A target surface energy among films with (11-20) faces

The question here is which of 11 films with (11-20) faces has a surface energy of 0.450 J/m², within 0.100 J/m². The surface energy is calculated for one candidate at a time with SevenNet-l3i5 in SevenNet. Listed in the following table is the mean nearest-neighbour distance of each candidate, as obtained in earlier calculations.

| candidate | crystal structure | film | mean nearest-neighbour distance (Å) |
|---|---|---|---|
| Al2GaInN4(11-20) | P3m1 | 4.9 Å | 1.89 |
| HfTiCN(11-20) | R3m | 4.7 Å | 2.10 |
| Cr3Te2Se(11-20) | P-6m2 | 7.6 Å | 2.67 |
| AlGa4AsP4(11-20) | R3m | 3.9 Å | 2.33 |
| InAlN2(11-20) | P3m1 | 10.0 Å | 1.94 |
| InSb(11-20) | wurtzite | 9.4 Å | 2.86 |
| AlGa2In2As5(11-20) | R3m | 8.4 Å | 2.51 |
| ZnSiN2(11-20) | R3m | 7.6 Å | 1.77 |
| KYF4(11-20) | R-3m | 10.1 Å | 2.29 |
| AlGaCu2O4(11-20) | P-3m1 | 7.3 Å | 1.86 |
| Co3Ru4(11-20) | R-3m | 5.2 Å | 2.30 |

Among films with (11-20) faces, a larger mean nearest-neighbour distance has mostly gone with a lower surface energy in earlier results, and the choice of candidates follows this.

Starting with Co3Ru4(11-20), the calculation gives 3.191 J/m². With the value too high, InSb(11-20) follows, having a larger mean nearest-neighbour distance of 2.86 Å. It gives 0.255 J/m². To bring the value up, the next candidate is Cr3Te2Se(11-20), whose mean nearest-neighbour distance is smaller at 2.67 Å. The result is 0.336 J/m². The last two results, joined by a straight line, point to a mean nearest-neighbour distance of about 2.40 Å. With 2.33 Å, AlGa4AsP4(11-20) comes closest of the remaining candidates. Its result is 0.582 J/m². Linear estimation from the last two results gives a mean nearest-neighbour distance of about 2.51 Å. Of the remaining crystals, AlGa2In2As5(11-20), at 2.51 Å, lies nearest, and it yields 0.469 J/m². Since the result is close enough to the target of 0.450 J/m², this is the crystal sought, found after five runs.